### Finding the pressure at which W6Mo (C2/m) reaches a given mean nearest-neighbour distance

The task is to determine at which pressure the mean nearest-neighbour distance of W6Mo (C2/m) comes to 2.730 Å within 0.002 Å. Each run is a PET-MAD-S 1.6 calculation in UPET. In this exercise the calculations can be carried out only at the settings 0, 3, 6 and 12 GPa, so the answer must be chosen from among these values.

The first run, at 0 GPa, gives 2.741 Å. At this stage the value is too high. It is known that pressure usually brings the atoms closer together, and so the setting 6 GPa should bring the value closer to the target. The run gives 2.717 Å. If the last two results are joined by a straight line, the target falls at about 2.8 GPa. We calculate at 3 GPa, the available setting nearest to it, and get 2.729 Å. This falls within the tolerance, and with it the search ends after three runs in all.